Sought: a crystal among 13 crystals that contain germanium whose density of states near the Fermi level is 0.192 states/eV per atom, within 0.010 states/eV per atom. The density of states near the Fermi level is obtained with PBE+D3(BJ) in VASP 6.6.1, for one candidate at a time. Prior to these calculations, all structures were relaxed with PBEsol. The following table gives the known mean atomic mass of each candidate.

```json
[
  {"candidate": "Si2GeC (Pmn2_1)", "mean atomic mass (u)": 35.20},
  {"candidate": "GeSn3C2 (Imm2)", "mean atomic mass (u)": 75.46},
  {"candidate": "SrCu2Ge2 (I4/mmm)", "mean atomic mass (u)": 71.99},
  {"candidate": "GeSn2Pb3 (Imm2)", "mean atomic mass (u)": 155.27},
  {"candidate": "BeGeAs2 (R3m)", "mean atomic mass (u)": 57.87},
  {"candidate": "CaGe2 (P6_3mc)", "mean atomic mass (u)": 61.78},
  {"candidate": "SiGe2Sn (R3m)", "mean atomic mass (u)": 73.01},
  {"candidate": "GeSn2C (R3m)", "mean atomic mass (u)": 80.52},
  {"candidate": "SnGeSiC (P3m1)", "mean atomic mass (u)": 57.86},
  {"candidate": "GePb3C2 (Imm2)", "mean atomic mass (u)": 119.71},
  {"candidate": "Si3GeC2 (Imm2)", "mean atomic mass (u)": 30.15},
  {"candidate": "La3Ge7 (Cmmm)", "mean atomic mass (u)": 92.51},
  {"candidate": "ZnGeAs2 (R3m)", "mean atomic mass (u)": 71.96}
]
```

Among crystals that contain germanium, a higher mean atomic mass has mostly been found together with a higher density of states near the Fermi level in earlier results, and the selection was guided accordingly.

La3Ge7 is calculated first. A density of states near the Fermi level of 0.496 states/eV per atom is obtained.

The last value lies above the target. Moving to a lower mean atomic mass, Si3GeC2 (30.15 u) is calculated, and 0.131 states/eV per atom is obtained.

A straight line through the last two results puts the target at a mean atomic mass of about 40.57 u. Of the remaining candidates, Si2GeC comes closest (35.20 u), and it gives 0.134 states/eV per atom.

Since the value is too low, a candidate with a higher mean atomic mass is chosen. BeGeAs2 (57.87 u) gives 0.052 states/eV per atom.

The result for BeGeAs2 has moved away from the target, against the rule of thumb, so the mean atomic mass is not all that counts. The search is continued. A crystal with a higher mean atomic mass is required, as the last value is too low. GeSn2C, whose mean atomic mass is 80.52 u, yields 0.193 states/eV per atom.

The target 0.192 states/eV per atom is thereby met, so this crystal was taken as the one looked for.